Among 8 films that contain hafnium, a crystal with an ionisation energy of 6.845 eV, to within 0.200 eV, was sought. Candidates were calculated one after another with HSE06@PBE, using GPAW 26.7.0. Before these calculations, the structures were relaxed with LDA.

Previously calculated values of the band gap for the candidates were as follows.

```json
[
  {"candidate": "HfSnS3(010)", "crystal structure": "Pnma", "film": "3.7 Å", "band gap (eV)": 2.984},
  {"candidate": "HfSnO4(100)", "crystal structure": "Cmmm", "film": "13.4 Å", "band gap (eV)": 3.254},
  {"candidate": "HfSiC2(11-20)", "crystal structure": "P3m1", "film": "6.7 Å", "band gap (eV)": 1.979},
  {"candidate": "ZrHfO4(001)", "crystal structure": "P2_1/c", "film": "10.7 Å", "band gap (eV)": 5.416},
  {"candidate": "HfSiO4(010)", "crystal structure": "Cmmm", "film": "6.5 Å", "band gap (eV)": 4.078},
  {"candidate": "Li2HfO3(100)", "crystal structure": "C2/m", "film": "9.3 Å", "band gap (eV)": 6.128},
  {"candidate": "CaHfO2F2(11-20)", "crystal structure": "R3m", "film": "5.5 Å", "band gap (eV)": 6.132},
  {"candidate": "SrHfN2(11-20)", "crystal structure": "R-3m", "film": "8.2 Å", "band gap (eV)": 1.480}
]
```

Among films that contain hafnium, a larger band gap had been found mostly to go with a higher ionisation energy in earlier results. The search made use of this trend. The first calculation, for HfSnO4(100), yielded 8.698 eV. The value lay above the target, so the search moved to a smaller band gap. For HfSiC2(11-20), with 1.979 eV, the calculation gave 4.150 eV. A straight line through the last two results put the target at a band gap of about 2.735 eV. Of the candidates left, HfSnS3(010) came nearest, at 2.984 eV, and it gave 6.635 eV. The search ended without a match. The results so far, together with the rule that guided the search, placed the band gap of the wanted crystal between 2.984 eV and 3.254 eV, but none of the untried candidates had a band gap in that range. The closest result was that of HfSnS3(010), at 6.635 eV.